## Which biaxial strain in the (100) plane gives NbW2MoSi8 (Cmmm) the wanted density

The task was to set the biaxial strain in the (100) plane so that NbW2MoSi8 (Cmmm) had a density of 7.591 g/cm³, within 0.040 g/cm³. Calculations with PET-OMat-S in UPET answered it. We could run the calculations at -3, -1.5, 0, +1.5 and +3 % and at no other settings.

The search began at 0 %, which gave 7.771 g/cm³. So far the result was too high. It is known that stretching a crystal usually lowers its density. That pointed to +1.5 % as the next setting. The run gave 7.579 g/cm³. That met the tolerance. The search was over after two runs.